Searching over share of Ti replaced by Zr for a target lattice parameter a in Sc4Ti3O12 (R-3)

I looked for the share of Ti replaced by Zr at which Sc4Ti3O12 (R-3) has a lattice parameter a of 5.208 Å, allowing 0.008 Å either way, and used rigid-ion Morse in LAMMPS for every run. The available settings are 0, 33.3, 66.7 and 100 %. No runs are possible between or beyond these values.

The first run, at 0 %, gave 5.168 Å. The first run, made at the limit of the available settings, produced a value that was too low. All remaining candidates therefore lay on one side of it, and of these I took 66.7 %, which gave 5.292 Å. The last two runs put the target at about 22 % on a straight line. At 33.3 %, the nearest available setting, I got 5.211 Å. Since this lies within the tolerance, no further runs were needed. The search took three runs in total.